Finding a crystal with a chosen ionisation energy among films with (110) faces

Here 13 films with (110) faces are checked one at a time for an ionisation energy of 5.351 eV, to within 0.070 eV, using WC in SIESTA. The crystal structures were relaxed beforehand with PBEsol. Earlier calculations give the band gap for each candidate:

```
candidate	crystal structure	film	band gap (eV)
GaN(110)	zinc blende	14.6 Å	1.6
ScPdSb(110)	half-Heusler	4.4 Å	0.6
HgS(110)	zinc blende	6.3 Å	1.2
ZrHfO4(110)	I4_1/a	3.6 Å	3.6
TiRhAs(110)	–	8 Å, As at the surface	0.2
SiGe(110)	zinc blende	9.8 Å, H-capped	1.1
In2AsP(110)	–	9 Å, P at the surface	1.0
InAs(110)	–	9 Å, As at the surface	1.0
LaTaN2O(110)	Fmmm	11.2 Å	1.1
SnC(110)	zinc blende	8.9 Å, H-capped	1.7
HgSe(110)	zinc blende	13.1 Å	0.4
AlAs(110)	zinc blende	18.1 Å	0.9
ZrPtGe(110)	half-Heusler	10.8 Å	0.2
```

For films with (110) faces, the band gap and the ionisation energy have mostly risen together in earlier results. So we pick candidates with that in mind.

1. The first candidate is InAs(110). Its ionisation energy comes out at 4.899 eV.
2. Since the result is too low, we turn to GaN(110), which has a larger band gap (1.6 eV). It gives 5.730 eV.
3. Drawing a straight line through the last two results, the target should lie near a band gap of 1.3 eV. The closest remaining candidate is HgS(110) (1.2 eV), which gave 5.322 eV.

Found it after three runs. The search ends.